The question is at which biaxial strain in the (001) plane the mean nearest-neighbour distance of HfN (zinc blende) reaches 2.091 Å, within 0.002 Å. I answered it with PBEsol calculations in Quantum ESPRESSO 7.5. Any run would have to use one of -2.4, -1.2, 0, +1.2 and +2.4 %.

Starting at 0 %, I got 2.107 Å. Right now the value is too high. Since stretching a crystal usually moves its atoms apart, I moved to −1.2 %. The value there is 2.099 Å. From the last two runs, a linear estimate gives about −2.4 %. The closest available choice is −2.4 %. The result there is 2.091 Å. That is close enough to the target of 2.091 Å, and I stopped there.